## Finding the pressure that gives LaClO (P4/nmm) a chosen basal-plane lattice thermal conductivity at 300 K

Let me now determine at which pressure the basal-plane lattice thermal conductivity at 300 K of LaClO (P4/nmm) equals 11.57 W/(m K) to within 0.20 W/(m K). I calculate it with PET-MAD-S 1.6, running UPET 0.3.1. Runs are possible at 0, 1.5, 3 and 4.5 GPa, and at no other settings.

To start, I take 0 GPa and get 7.87 W/(m K). My first run used a setting at one end of the range, and the value came out too low. That leaves settings on one side only, so I try 3 GPa next, which gives 10.39 W/(m K). Drawing a straight line through the last two results, I expect the target near 4.4 GPa. I take the closest available setting, 4.5 GPa, and get 11.67 W/(m K). This is close enough to the target of 11.57 W/(m K), and the search ends after three runs.